This page records a search among 13 crystals that contain scandium for a band gap of 2.8 eV (tolerance 0.1 eV). Each candidate was calculated individually with LDA as implemented in VASP. The mean nearest-neighbour distance of each candidate is known from earlier calculations and is listed in the table below.

```
candidate   structure  mean nearest-neighbour distance (Å)
LaLuSc2O6       P-3m1                               2.0835
La2ScNbO7        Ama2                               2.0549
Sc2Ga2InN5       R-3m                               2.1679
Sc3Al2N5         Immm                               2.1059
Sc2Al2InN5       C2/m                               2.1045
YScSi2O7           C2                               1.7199
ScInN2       I4_1/amd                               2.2135
ScGa2InO6          R3                               1.9550
Lu2ScGaO6       P-6m2                               2.0121
Sc2ZnSe2S2       Cmm2                               2.3784
Sc4GaN5          C2/m                               2.1792
ScInSe2        I4/mcm                               2.7452
ScAlGaN3         P3m1                               2.0894
```

The selection is guided by earlier results for crystals that contain scandium: in these, a larger mean nearest-neighbour distance mostly goes with a smaller band gap.

Starting with Sc3Al2N5, the result is 0.3 eV. The next candidate is YScSi2O7, selected for its smaller mean nearest-neighbour distance of 1.7199 Å, since the previous value was too low. Its result is 4.8 eV. Linear estimate from the last two results: a mean nearest-neighbour distance of about 1.8915 Å. The closest remaining candidate is ScGa2InO6, at 1.9550 Å. It gives 3.0 eV. Linear estimate from the last two points: target at a mean nearest-neighbour distance of about 1.9811 Å. Closest remaining candidate: Lu2ScGaO6, at 2.0121 Å. Result: 2.8 eV. This crystal meets the target within the tolerance and is the one sought.